### Searching among crystals that contain hafnium for a crystal with a chosen formation energy

This workflow searches 13 crystals that contain hafnium for one whose formation energy equals −0.9332 eV/atom to within 0.1000 eV/atom, calculating candidates one after another with PBEsol in VASP 6.6.1.

As a starting point, the workflow draws on earlier calculations of the mean nearest-neighbour distance, listed here for every candidate.

| candidate | structure | mean nearest-neighbour distance (Å) |
|---|---|---|
| MgHfO3 | Cmce | 2.0538 |
| SrHfZn4Sb4 | P2/m | 2.7640 |
| Sr2ZrHfO6 | Pmma | 2.1568 |
| Hf3Co2RuB3 | Amm2 | 2.3181 |
| HfZnGeSnO6 | R3 | 2.0551 |
| HfPtSn | half-Heusler | 2.7817 |
| Hf3Nb3C2N4 | C2/m | 2.2131 |
| HfTa4C5 | C2/m | 2.2209 |
| HfCd2GeO6 | R3 | 1.9819 |
| ZrHfTi4N6 | Cm | 2.0991 |
| Zr2HfTaNb4W4 | Pmm2 | 2.8204 |
| BaHf3O6 | P4/mmm | 2.1747 |
| HfTiO4 | P2_1 | 1.9847 |

For crystals that contain hafnium, a larger mean nearest-neighbour distance has mostly been found together with a higher formation energy in earlier results. The search uses this to decide which candidate to calculate next.

The first candidate is BaHf3O6, whose formation energy comes out as −2.8100 eV/atom. The result falls short of the target, so the search moves to SrHfZn4Sb4, whose mean nearest-neighbour distance of 2.7640 Å is larger. It gives −0.2134 eV/atom. Since the result lies above the target, a crystal with a smaller mean nearest-neighbour distance is taken next: Hf3Co2RuB3, at 2.3181 Å, which gives −0.7372 eV/atom. With the last result too high, HfTa4C5 is chosen next for its smaller mean nearest-neighbour distance of 2.2209 Å. Its calculation gives −0.7651 eV/atom. This is too high, so the next candidate should have a smaller mean nearest-neighbour distance. The choice is Hf3Nb3C2N4, whose mean nearest-neighbour distance is 2.2131 Å, and it gives −1.3885 eV/atom. No crystal found in the search reaches −0.9332 eV/atom, and the workflow therefore closes after five runs. Following the rule used to choose candidates, and in light of the values already computed, the mean nearest-neighbour distance of the wanted crystal is expected to lie between 2.2131 Å and 2.2209 Å. None of the untried candidates does, so the search ends with HfTa4C5's −0.7651 eV/atom as the closest result.